BAs (zinc blende): share of As replaced by Sb required for a target band gap

The share of As replaced by Sb is sought at which BAs (zinc blende) has a band gap of 0.689 eV, within 0.020 eV, using calculations with PBEsol in FLEUR. The geometries come from an earlier relaxation with PBE. No settings other than 0, 25, 50, 75 and 100 % were accessible to the calculations.

At 75 %, the first run yields 0.750 eV. With the value too high and only one run so far, a second run at 100 % is needed. It yields 0.692 eV. The run at 100 %, with 0.692 eV, meets the target of 0.689 eV.